Question: which of 12 crystals of three elements reaches a band gap of 2.69 eV, to within 0.10 eV? Candidates are run one after another with DD-PBE0 in VASP 6.6.1. For the structures, we relied on a prior relaxation with PBEsol. Here is the mean atomic mass of every candidate, known beforehand:

\begin{tabular}{lrr}
\hline
candidate & structure & mean atomic mass (u) \\
\hline
MgHgS2 & R-3m & 72.3 \\
GaBN2 & P3m1 & 27.1 \\
ScBN2 & P3m1 & 20.9 \\
VZnO3 & Cmcm & 32.9 \\
KNbO3 & R3m & 36.0 \\
InBN2 & P3m1 & 38.4 \\
ZrSi3O8 & Cmmm & 25.3 \\
ZnGeO3 & R-3 & 37.2 \\
Si3GeO8 & Cmmm & 23.7 \\
MgZnS2 & R-3m & 38.5 \\
MgVO3 & Cmcm & 24.6 \\
Si3SnO8 & Cmmm & 27.6 \\
\hline
\end{tabular}

In earlier results for crystals of three elements, the ones with a higher mean atomic mass have mostly had a smaller band gap. We use this to pick the next candidate.

Starting with ZrSi3O8, we get 5.47 eV. Since that is too high, we pick MgZnS2, whose mean atomic mass is higher at 38.5 u. Its result is 3.35 eV. That is too high, so next comes a crystal with a higher mean atomic mass: MgHgS2, at 72.3 u. It gives 2.72 eV. This is the crystal the search was after, found after three runs.